At which strain along [1-100] under uniaxial stress does WMoSe2S2 (P-6m2) reach a transverse strain of -0.070 %, within 0.020 %? Runs with PBE+D3(BJ) in VASP 6.6.1 answer this. Runs are possible only at -1, -0.5, +0.5 and +1 %.

Starting at +1 %: -0.169 %. Current result: too low. Because a crystal that is stretched in one direction usually shrinks across it, -0.5 % is the setting to try next. The run gives 0.087 %. Drawing a line through the last two results gives about +0.42 %. At +0.5 % the result is -0.084 %. Done: -0.084 % at +0.5 %. Three runs in all.